In this section I look for the pressure that brings the lattice parameter c of YGaN2 (P-4m2) to 4.81 Å, within 0.01 Å, with calculations done in GPAW 26.7.0 at the rSCAN level. Only the settings 0, 2.5, 5 and 7.5 GPa were available for the runs.

At 0 GPa, the first calculation gives 4.86 Å.

Physics gives a clear hint here: pressure usually shortens the lattice parameters. With the value too high, the next setting to try was 5 GPa, and it produced 4.81 Å.

With 4.81 Å at 5 GPa, the target of 4.81 Å is met, and the search was completed in two runs.